## Choice of the biaxial strain in the plane normal to [001] for a prescribed volume per atom of SiC (P6_3mc)

The target is a volume per atom of 10.76 Å³ ± 0.03 Å³ for SiC (P6_3mc). The biaxial strain in the plane normal to [001] is varied and each setting is evaluated with PBE in the unnamed code. Calculations are available only at the following settings: 0, +1.5, +2.25 and +3 %.

The search starts at 0 %, giving 10.50 Å³. It is known that stretching a crystal usually gives it more volume. As the value so far is too low, the search moves to +2.25 %, which gives 10.93 Å³. The linear estimate is +1.36 %. The nearest setting, +1.5 %, is calculated next and gives 10.78 Å³. With this result inside the tolerance, the search concludes after three runs.